Among 11 crystals of space group R-3m, we looked for one with a maximum atomic spin moment of 3.09 μB, within 0.10 μB. The maximum atomic spin moment was calculated with LDA in CP2K 2026.2, candidate by candidate. The geometries came from an earlier relaxation with PBEsol. We started from earlier results. The table gives the density of states near the Fermi level for each candidate.

```
candidate   DOS within 0.2 eV of the Fermi level (states/eV per atom)
Zr3CrN4                                                           0.9
ZnCrTe2                                                           0.4
FeNi3                                                             1.2
Mn2GaCo4Ge                                                        0.4
FeCo                                                              1.1
FeCuSe2                                                           0.7
Co3Ge2S2                                                          0.6
Mn2GaCo4Sn                                                        0.5
Cr6GaSi                                                           1.0
NaVO2                                                             0.8
NaNiO2                                                            0.6
```

Among crystals of space group R-3m, a higher density of states near the Fermi level had mostly gone with a smaller maximum atomic spin moment in earlier results. We used this to choose.

A first calculation on Zr3CrN4 gave a maximum atomic spin moment of 0.00 μB. Too low. The next candidate needed a lower density of states near the Fermi level. ZnCrTe2 had 0.4 states/eV per atom and gave 3.65 μB. The linear estimate gave a density of states near the Fermi level of about 0.5 states/eV per atom. Mn2GaCo4Sn, at 0.5 states/eV per atom, was the nearest candidate left. Its result was 3.16 μB. That result lay within the tolerance. This was the crystal looked for, found after three runs.